# Reaching a set Poisson's ratio in AlN (wurtzite) by changing the biaxial strain in the (10-10) plane

The question is at which biaxial strain in the (10-10) plane the Poisson's ratio of AlN (wurtzite) reaches 0.248, within 0.001. We answer it with PBEsol calculations in Quantum ESPRESSO. The available runs are at -0.5, 0, +0.5 and +1 % only.

Run one, at 0 %: 0.253.
This is above the target, and one run is not enough to know which way to move. At +1 % the result is 0.242.
From the last two runs, a straight line gives about +0.45 %. Closest available is +0.5 %, which gives 0.248.
That is within the tolerance, so the search stops here.